**Finding the biaxial strain in the (0001) plane that gives AlN (wurtzite) a target mean nearest-neighbour distance**

The mean nearest-neighbour distance of AlN (wurtzite) depends on the biaxial strain in the (0001) plane. Which biaxial strain in the (0001) plane gives 1.862 Å, within 0.001 Å? LDA calculations in VASP 6.6.1 are used to find out. Runs are available only at -2.4, -1.6, -0.8 and 0 %.

The search starts at 0 %. The result is 1.880 Å. The value is too high, and stretching a crystal usually moves its atoms apart. So −1.6 % comes next. It gives 1.862 Å. That is close enough to 1.862 Å. Search done after two runs.